### Adjusting the biaxial strain in the (001) plane to obtain a target density for Hf4ZnSn (C2/m)

To locate the biaxial strain in the (001) plane giving a density of 12.02 g/cm³ (within 0.04 g/cm³) for Hf4ZnSn (C2/m), a series of PBEsol calculations was run in GPAW. The grid of settings comprised -3, -1.5, 0, +1.5 and +3 % only.

A first calculation was made at 0 % and gave 12.29 g/cm³. Because stretching a crystal usually lowers its density, and the result up to that point was too high, +3 % was chosen next. It gave 11.89 g/cm³. From the last two points, a linear estimate put the target at roughly +2.0 %. The closest setting, +1.5 %, was used next and gave 12.10 g/cm³. The settings +1.5 % and +3 % are neighbours, and the target of 12.02 g/cm³ lay between their results. Neither result fell within the tolerance, so the search ended without a match. The closest was +1.5 % at 12.10 g/cm³. A linear estimate between the two put the target near +2.1 %.